**The biaxial strain in the (001) plane needed for a set density of Mn3Ga2Co6Si (I4/mmm)**

Runs with MACE-MPA-0 in MACE 0.3.16 are to find the biaxial strain in the (001) plane at which the density of Mn3Ga2Co6Si (I4/mmm) is 8.255 g/cm³, within 0.005 g/cm³. Settings other than -1, -0.5, 0, +0.5 and +1 % cannot be run.

The first setting, 0 %, gives 8.212 g/cm³. The result so far is too low, and stretching a crystal usually lowers its density. −1 % is therefore next and gives 8.265 g/cm³. Target between −1 % and 0 %, so a run at −0.5 %: 8.240 g/cm³. −1 % and −0.5 % are neighbouring settings, and the target of 8.255 g/cm³ falls between their results, yet neither result is within tolerance. The search ends without a match. The closest result is 8.265 g/cm³, for −1 %. Linear interpolation puts the target at about −0.80 %.